Runs with r2SCAN in VASP 6.6.1 are used to find the biaxial strain in the (0001) plane at which CsMnI3 (P6_3/mmc) has a volume per atom of 39.57 Å³, to within 0.10 Å³. Calculations are available only at the following settings: -3.6, -2.4, -1.2 and 0 %.

A first calculation at 0 % gives 41.27 Å³. As the result to date is too high, and because stretching a crystal usually gives it more volume, the search moves to −2.4 %. This gives 39.61 Å³. With 39.61 Å³ at −2.4 %, the target is reached.